Search among 10 crystals of space group R-3m for a mean nearest-neighbour distance of 2.35 Å (tolerance 0.03 Å). Each candidate run separately, r2SCAN in the unnamed code.

Table of candidates with mean atomic mass, known in advance:

| candidate | mean atomic mass (u) |
|---|---|
| GaInSb2 | 107.02 |
| Zr5Si2C3 | 54.83 |
| KAsO2 | 36.50 |
| NaBiSe2 | 97.48 |
| Ag2Au | 137.57 |
| Mg6Sb3As | 58.60 |
| MgZnSe2 | 61.91 |
| Ba4ZnCdSn2 | 120.57 |
| Zr3Al4C6 | 34.90 |
| Ta2BP | 100.92 |

The choice of candidates relies on earlier results for crystals of space group R-3m, in which a higher mean atomic mass has mostly come with a larger mean nearest-neighbour distance.

First candidate: Ag2Au. Mean nearest-neighbour distance: 2.88 Å. Too high, so the search moves to a lower mean atomic mass. Ta2BP, with 100.92 u, gives 2.35 Å. This is the crystal sought. Search closed.